Which of 10 crystals of space group R3 that contain fluorine has a band gap of 3.779 eV, within 0.200 eV? The band gap is calculated with PBE in GPAW 26.7.0, one candidate at a time. Earlier calculations give the formation energy of each candidate, listed in the table below.

```
candidate       formation energy (eV/atom)
Sn3PO4F3                           −2.0044
Co3PO4F3                           −1.3961
CsTlPb2F6                          −2.2934
Ba3Mg2HgB3O9F3                     −2.6923
Ba3Mg2ZnB3O9F3                     −2.8171
Ba3MgZn2B3O9F3                     −2.6868
Cu3PO4F3                           −1.3184
Ti2Ni2As3F3                        −1.1885
Ba3Mg2CdB3O9F3                     −2.7756
Ti2Ni2P3F3                         −1.3159
```

The choice is guided by earlier results for crystals of space group R3 that contain fluorine, where a smaller band gap is mostly found together with a higher formation energy.

The first candidate is Ti2Ni2As3F3, with a band gap of 0.000 eV. The result is too low, so the search moves to a lower formation energy. For Ba3MgZn2B3O9F3, with −2.6868 eV/atom, the value is 3.812 eV. This crystal matches the target of 3.779 eV within the tolerance, so it is the one we were looking for.